The question is which of 11 antimony-doped crystals has a substitution energy of 2.65 eV, within 0.10 eV. The substitution energy is calculated for one candidate at a time with MACE-MPA-0 in MACE 0.3.16. Listed below is the change in volume per atom of every candidate, as obtained in earlier calculations.

```
candidate  crystal structure                      defect  change in volume (%)
MgZnSn2O6                 R3  Sb-doped, cell of 40 atoms                  0.10
Cd4Te3Se                Pmm2  Sb-doped, cell of 32 atoms                  1.27
ZnCdSiO4          I2_12_12_1  Sb-doped, cell of 28 atoms                  4.47
Si4Ge3C                 Amm2  Sb-doped, cell of 32 atoms                  2.67
Si5Sn                   P2/m  Sb-doped, cell of 24 atoms                 −0.23
PbO2                    Pbcn  Sb-doped, cell of 24 atoms                 −1.48
Hf3SiO8                 Immm  Sb-doped, cell of 48 atoms                  2.75
HfSn3S8                 R-3m  Sb-doped, cell of 24 atoms                  0.63
WSiGe                   I4mm  Sb-doped, cell of 27 atoms                  1.62
Si9Sn                    R3m  Sb-doped, cell of 40 atoms                 −0.19
TiFe4Si3              P4/mmm  Sb-doped, cell of 32 atoms                  2.83
```

In earlier results for antimony-doped crystals, the substitution energy is mostly higher where the change in volume per atom is larger. This is used to choose the next candidate.

1. First in line is Sb-doped Si4Ge3C, whose substitution energy is 0.01 eV.
2. Too low. Next comes Sb-doped ZnCdSiO4, whose change in volume per atom is larger, at 4.47 %, and its result is 5.07 eV.
3. The value lies above the target, so the search turns to a smaller change in volume per atom and takes Sb-doped Hf3SiO8, at 2.75 %. This gives 2.71 eV.

That value lies close enough to 2.65 eV, and this crystal ends the search after three runs.